At which strain along [111] under uniaxial stress does the transverse strain of Mg2Si (antifluorite) come to 0.31 %, within 0.04 %? This is determined by calculations with PBE in CP2K 2026.2. The search is confined to -2.4, -1.2, +1.2 and +2.4 %, since runs are possible at these settings only.

At -2.4 %, the first calculation yields 0.40 %.

The result so far is too high, and a crystal that is stretched in one direction usually shrinks across it. On that basis the search continues with +1.2 %, which returns -0.19 %.

Runs at -2.4 % and +1.2 % lie on either side of the target. At -1.2 %, in between, the value is 0.19 %.

Between -2.4 % and -1.2 % there is no further setting to try, and the target of 0.31 % sits between their results without either being close enough. The nearest value is 0.40 %, from -2.4 %. Interpolation between the two points puts the target at about -1.9 %.